The task is to find the biaxial strain in the (001) plane at which MnS (rock salt) has an in-plane stress of 1.25 GPa, within 0.30 GPa. The calculations are carried out with PBE in Quantum ESPRESSO 7.5. Calculations are possible at -2.4, -1.2, +1.2 and +2.4 %, but not at any setting in between.

A first run at −1.2 % yields −1.68 GPa. At this stage the value is too low. We know that more stretching needs more tensile stress, so we move to +1.2 % and obtain 1.15 GPa. This result is close enough to the target, so no further runs are needed.